Screening crystals of space group I-4m2 for a target maximum atomic spin moment

This search targets a maximum atomic spin moment of 4.02 μB, within 0.10 μB, among 8 crystals of space group I-4m2. Each candidate is calculated separately with PBEsol in SIESTA. The crystal structures were relaxed beforehand with PBE. Previous calculations provide the following values of density of states near the Fermi level for the candidates:

```
candidate  DOS within 0.2 eV of the Fermi level (states/eV per atom)
MnFeNi2                                                          0.7
BaCoNiAs2                                                        1.0
Li2FeNiO4                                                        0.5
TiVO4                                                            0.5
NbVO4                                                            0.5
Li2CrFeO4                                                        0.5
RbMnTe2                                                          0.4
Li2MnFeO4                                                        0.4
```

The choice of the next candidate follows a trend seen in earlier results for crystals of space group I-4m2: a higher density of states near the Fermi level mostly accompanies a smaller maximum atomic spin moment.

For MnFeNi2, the first candidate, the maximum atomic spin moment comes out as 3.17 μB. Too low: the next candidate needs a lower density of states near the Fermi level. Li2FeNiO4, at 0.5 states/eV per atom, yields 3.07 μB. Contrary to the expected trend, Li2FeNiO4 moves the result away from the target. The density of states near the Fermi level is clearly not the whole story. To raise the result, the search moves to a lower density of states near the Fermi level with RbMnTe2 (0.4 states/eV per atom), which gives 3.99 μB. This crystal meets the target of 4.02 μB within the tolerance, so the search stops here.